We looked for the pressure that brings the mean nearest-neighbour distance of LaB6 (Pm-3m) to 1.8367 Å, with a tolerance of 0.0020 Å, using PET-OMat-S in UPET. The calculations could be done at 0, 2.5, 5 and 10 GPa only.

At 0 GPa, the result is 1.8585 Å. Our current value is too high. From physics we expect that pressure usually brings the atoms closer together. Following that, we chose 2.5 GPa, and it gave 1.8477 Å.

Following a straight line through the two latest points, the target should be at roughly 5.0 GPa. At 5 GPa, the closest setting available, we get 1.8378 Å. This is close enough to 1.8367 Å, and we are done after three runs.